## Si3GeO8 (C2/m): pressure required for a target lattice parameter c

For Si3GeO8 (C2/m), the pressure giving a lattice parameter c of 4.2319 Å within 0.0020 Å is located with PBEsol calculations in VASP 6.6.1. The accessible settings are limited to 0, 2, 4 and 6 GPa.

Starting at 0 GPa, the result is 4.2554 Å.
Because pressure usually shortens the lattice parameters, a value that is too high calls for 4 GPa. This gives 4.2318 Å.
This is within tolerance of the target, and the search ends.